## Finding the biaxial strain in the (001) plane that gives MgZnO2 (P4/mmm) a chosen minimum direct gap

The task is to find the biaxial strain in the (001) plane at which MgZnO2 (P4/mmm) has a minimum direct gap of 3.817 eV, within 0.020 eV, using G0W0@PBE in ABINIT 10.8.3. The crystal structures come from an earlier relaxation with PBE. The choice is limited to 0, +1, +2 and +3 %, since runs are possible only there.

The first result, at 0 %, is 4.063 eV.

At the first setting, which lies at one end of those available, the value is too high. It follows that the next candidate is +1 %. This run gives 3.958 eV.

Through the last two results, a straight line meets the target at about +2.3 %, so the next run is at +2 %. It gives 3.829 eV.

This is within the tolerance, so the search ends after three runs.

Below, each run appears in the order in which it was made.

| strain (%) | minimum direct gap (eV) |
|---|---|
| 0 | 4.063 |
| 1 | 3.958 |
| 2 | 3.829 |